Here we search 15 titanium vacancies for one with a defect formation energy of 1.68 eV, accepting a deviation of 0.20 eV. The calculations, made one candidate at a time, use PET-MAD-S 1.6 in UPET 0.3.1.

Before we begin, it is helpful to see the outward shift of the neighbours of each candidate. The values in the table come from earlier calculations.

| candidate | crystal structure | defect | mean outward shift of neighbours (Å) |
|---|---|---|---|
| TiAlPt2 | P4/mmm | Ti vacancy, −1% biaxial strain in the (001) plane, cell of 47 atoms | -0.039 |
| Ti7NbN8 | C2/m | Ti vacancy (site 2 of 4), cell of 31 atoms | 0.069 |
| HfTi5N6 | P-3m1 | Ti vacancy (site 1 of 3), cell of 47 atoms | 0.070 |
| ZrTi3P2Te4 | – | Ti vacancy (site 2 of 3), sheet, cell of 19 atoms | 0.104 |
| HfTi3Ge4 | Pmmm | Ti vacancy (next to 8 Ge and 4 Ti), cell of 31 atoms | -0.059 |
| Ti5Ga4 | P6_3/mcm | Ti vacancy (14-fold site), cell of 35 atoms | -0.006 |
| Zr2Ti3N5 | R-3m | Ti vacancy (site 1 of 2), cell of 39 atoms | 0.087 |
| CaTiB4C4 | P4/m | Ti vacancy, cell of 39 atoms | 0.026 |
| HfTiCN | R3m | Ti vacancy, cell of 27 atoms | 0.102 |
| TiNbCN | C2/m | Ti vacancy, cell of 31 atoms | 0.055 |
| Ti5Nb3Si8 | Cmmm | Ti vacancy (site 3 of 3), cell of 31 atoms | -0.080 |
| TiNbC2 | P4/mmm | Ti vacancy, cell of 31 atoms | 0.045 |
| Ti2AlN | P6_3/mmc | Ti vacancy, cell of 31 atoms | 0.055 |
| Ti3CN2 | I4/mmm | Ti vacancy (next to 4 C and 2 N), cell of 29 atoms | 0.026 |
| HfTi2NbSi8 | Pm | Ti vacancy (site 1 of 2), cell of 23 atoms | -0.084 |

Among titanium vacancies, a larger outward shift of the neighbours has mostly gone together with a higher defect formation energy in earlier results. This helps us decide which candidate to try next.

A first calculation is made for the Ti vacancy in CaTiB4C4. The result is 2.71 eV. We are above the target, so we look for a smaller outward shift of the neighbours. The choice falls on the Ti vacancy in TiAlPt2, with -0.039 Å, which gives 1.99 eV. A straight line through the last two results places the target at an outward shift of the neighbours of about -0.067 Å. Of the remaining candidates, the Ti vacancy in HfTi3Ge4 comes nearest, with -0.059 Å, and it gives 1.79 eV. Since the value lies within the tolerance, this is the crystal we set out to find. In total the search required three runs.